We have 11 crystals of space group P3m1 that contain carbon and want one whose elastic constant C12 is 43.27 GPa, give or take 4.00 GPa. The elastic constant C12 is calculated with MACE-MPA-0 in MACE, one candidate at a time. From previous calculations we know the formation energy for every candidate. Here they are:

\begin{tabular}{lr}
\hline
candidate & formation energy (eV/atom) \\
\hline
Zr5NbC3N3 & -1.27 \\
TiNb3SiC3 & -0.65 \\
PtSnPbC & 0.49 \\
HfTa3C2O2 & -1.03 \\
NbSi4Ge2C3 & 0.03 \\
Nb4MoCN4 & -0.74 \\
Hf5NbC3N3 & -1.37 \\
Ti5NbC3N3 & -1.27 \\
WMoGeC & 0.06 \\
HfTa3P2C2 & -0.59 \\
Si7C5 & 0.09 \\
\hline
\end{tabular}

Earlier results for crystals of space group P3m1 that contain carbon show that those with a higher formation energy mostly have a lower elastic constant C12. We use this to guide the choice.

First up is Zr5NbC3N3, with an elastic constant C12 of 153.45 GPa. That is too high, so we moved to a crystal with a higher formation energy: NbSi4Ge2C3, at 0.03 eV/atom. It gives 106.43 GPa. Too high. Going to a higher formation energy, we tried PtSnPbC (0.49 eV/atom) and got 43.79 GPa. With 43.79 GPa, PtSnPbC meets the target, and the search ends after three runs.